The aim is to locate the biaxial strain in the (11-20) plane for which Nb5VN6 (P-6m2) has a volume per atom of 10.01 Å³, accurate to 0.03 Å³, and UPET 0.3.1 calculations at the PET-OMAD-S level serve this purpose. Only the settings -2, -1, 0, +1 and +2 % are accessible to the calculations, which restricts the comparison to these points.

The opening run is made at 0 % and returns 10.12 Å³. The result so far was too high, and since stretching a crystal usually gives it more volume, the next run used −1 %, which gave 9.99 Å³. As this result falls within the tolerance around the target of 10.01 Å³, the search stopped at this point.